## Finding the share of Pb replaced by Ba that gives PbF2 (fluorite) the wanted longitudinal speed of sound

Let's find which share of Pb replaced by Ba brings the longitudinal speed of sound of PbF2 (fluorite) to 3.985 km/s, within 0.030 km/s. The calculations use PBEsol in Quantum ESPRESSO. We can only run the calculation at a fixed set of settings, namely 0, 25, 50, 75 and 100 %.

Our first setting is 75 %, and it gives 4.168 km/s.
We're above the target, and from one run we can't see which way to go. The next run, at 50 %, gives 3.985 km/s.
So the result falls within the tolerance, and the search is finished after two runs.